Selecting from crystals of three elements a crystal with a chosen maximum zone-centre phonon frequency without LO shift

The task is to find which of 10 crystals of three elements has a maximum zone-centre phonon frequency without LO shift of 769.5 cm⁻¹, within 20.0 cm⁻¹. The maximum zone-centre phonon frequency without LO shift is calculated with r2SCAN in VASP 6.6.1, one candidate at a time. For each candidate, the volume per atom is already known from previous calculations, and the table below gathers them.

| candidate | structure | volume per atom (Å³) |
|---|---|---|
| ThFe2Si2 | I4/mmm | 15.55 |
| TiAlRu2 | Heusler | 13.89 |
| Mg2SeS | I-42d | 24.31 |
| YInAu2 | Heusler | 21.01 |
| Cs2PdBr6 | Fm-3m | 34.72 |
| AlWO4 | Cmmm | 9.94 |
| Mg2ZrO4 | spinel | 11.45 |
| Al2CoRh | P4/mmm | 12.30 |
| Cu3AsSe4 | P-43m | 21.47 |
| Hg4TeSe3 | Pmm2 | 31.08 |

Within crystals of three elements, earlier results show a larger volume per atom mostly paired with a lower maximum zone-centre phonon frequency without LO shift, and this is what guides the choice here.

For ThFe2Si2, the first candidate, the calculation gives a maximum zone-centre phonon frequency without LO shift of 424.4 cm⁻¹.

Since the value is too low, the next candidate is AlWO4, with a smaller volume per atom of 9.94 Å³. Its result is 891.1 cm⁻¹.

A straight line through the last two points meets the target at a volume per atom of about 11.40 Å³. The nearest candidate left, Mg2ZrO4 with 11.45 Å³, gives 774.2 cm⁻¹.

This crystal is therefore the one we were looking for.